The task is to determine the biaxial strain in the (0001) plane that brings the in-plane stress of YSc (WC type) to 1.2 GPa within 0.3 GPa. All runs use SCAN in VASP. Runs are available only at the following settings: -2.4, -1.2, +1.2 and +2.4 %.

Run 1 at -1.2 %: -1.3 GPa. The current value is too low. Since more stretching needs more tensile stress, the next run uses +2.4 %. It gives 2.3 GPa. Drawing a straight line through the last two points puts the target near +1.3 %. The run at +1.2 %, the closest available setting, gives 1.1 GPa. This satisfies the tolerance, so no further runs are needed. Total: three runs.